### Finding the biaxial strain in the (0001) plane that gives Ge (P6_3/mmc) a chosen mean nearest-neighbour distance

For Ge (P6_3/mmc), the question is at which biaxial strain in the (0001) plane the mean nearest-neighbour distance reaches 2.4713 Å, within 0.0020 Å. Calculations with PBEsol in VASP answer it one run at a time. The calculations can only be carried out at a fixed set of settings, namely 0, +1.2, +2.4 and +3.6 %.

Starting at 0 %, the calculation returns 2.4507 Å. With the current result too low, physics offers a clear hint: stretching a crystal usually moves its atoms apart. Following that hint, the search moves to +1.2 %, which gives 2.4707 Å. With this, the target of 2.4713 Å is met within the tolerance, and no further runs are needed.